Finding a wanted Young's modulus among crystals that contain lithium

The search covers 11 crystals that contain lithium for a Young's modulus of 38.57 GPa, within 6.00 GPa. Each candidate is run separately with MACE-MPA-0 in MACE. Earlier calculations already provide the formation energies of the candidates, shown here:

| candidate | structure | formation energy (eV/atom) |
|---|---|---|
| Li5TaSe5 | C2/m | −1.011 |
| LiTa2AgO6 | R3 | −2.499 |
| SrLi8MgB4O12 | P2/m | −2.517 |
| LiHgAs3O6 | R3 | −1.215 |
| Li2CdGeO4 | Pmn2_1 | −1.907 |
| Li6ZnCd | R-3m | −0.141 |
| Na3LiNb4N8 | R-3m | −0.797 |
| CaLi4ZnSn2 | R-3m | −0.371 |
| LiRePb2O6 | Fm-3m | −1.604 |
| LiAgCO3 | Pm | −1.411 |
| Li12I2BrCl9 | C2/m | −1.763 |

Earlier results for crystals that contain lithium show that a higher formation energy mostly goes with a lower Young's modulus, which guides the choice.

1. First candidate: Li6ZnCd, with a Young's modulus of 24.33 GPa.
2. To go up, the next choice is CaLi4ZnSn2, whose formation energy of −0.371 eV/atom is lower. It gives 27.14 GPa.
3. The linear estimate from the last two results is a formation energy of about −1.307 eV/atom. The closest remaining candidate is LiHgAs3O6, at −1.215 eV/atom: 22.41 GPa.
4. Moving away from the target, LiHgAs3O6 shows that formation energy is not the only factor. The search goes on. Since the result falls short of the target, the next candidate is chosen with a lower formation energy. This is LiAgCO3, with a formation energy of −1.411 eV/atom, and its calculation yields 28.16 GPa.
5. Linear estimate: a formation energy of about −1.766 eV/atom. Nearest remaining candidate Li12I2BrCl9 (−1.763 eV/atom), result 37.69 GPa.

With this result the search has found its crystal, after five runs.